**Locating a target value of refractive index among crystals with the rock-salt structure**

The aim of this search is to identify, among 13 crystals with the rock-salt structure, one whose refractive index equals 1.48 to within 0.04. Each candidate was calculated individually with VASP at the PBEsol level. The table below gives the minimum direct gap of each candidate, taken from earlier calculations.

```
candidate,minimum direct gap (eV)
LiF,9.1
KBr,4.3
RbI,3.8
LiCl,6.4
CaTe,2.5
BaSe,2.0
LiBr,5.0
KI,3.9
NaF,6.2
YbSe,2.5
RbCl,4.9
LiI,4.4
RbF,5.7
```

Previous results for crystals with the rock-salt structure show a general tendency for the refractive index to be lower when the minimum direct gap is larger, and candidates were chosen with this in mind.

1. Starting with RbI, the calculated refractive index is 1.69.
2. Being above the target, this result points to a larger minimum direct gap. LiBr, with 5.0 eV, was therefore calculated next and gives 1.89.
3. Contrary to the expected trend, LiBr moves the result away from the target, so the minimum direct gap cannot be the sole guide. Being above the target, this result points to a larger minimum direct gap. LiCl, with 6.4 eV, was therefore calculated next and gives 1.76.
4. As the result exceeds the target, we turned to LiF, whose minimum direct gap is larger (9.1 eV). The calculated value is 1.45.

This crystal is therefore the one sought, and the search ends here.